Choosing among crystals of space group R-3m that contain sulfur to match a set effective electron mass

We want to find, among 16 crystals of space group R-3m that contain sulfur, one with an effective electron mass of 0.51 mₑ, give or take 0.02 mₑ. Candidates are calculated one after another with r2SCAN in VASP.

From previous calculations, the minimum direct gap of each candidate is as follows.

```
candidate   minimum direct gap (eV)
AlCuS2                          2.3
GaAuS2                          1.8
RbLuS2                          3.5
SnPb4Te3S2                      0.6
InAuS2                          1.5
TlBiS2                          0.7
Mg4SnSe3S2                      2.2
NaPt2S3                         1.2
CsLuS2                          3.1
Rb2CdSeSO6                      4.1
RbBiS2                          2.1
LiInS2                          2.3
AuIrS2                          1.6
Sn2SO3                          2.4
ScCuS2                          2.1
TiSn3S8                         0.9
```

Previous results for crystals of space group R-3m that contain sulfur point to a trend: a larger minimum direct gap mostly comes with a larger effective electron mass. The search follows this trend.

Starting with CsLuS2, the result is 0.45 mₑ. The result is too low. Choosing a larger minimum direct gap, we take RbLuS2, whose minimum direct gap is 3.5 eV, and get 0.51 mₑ. This is the crystal in question, found after two runs.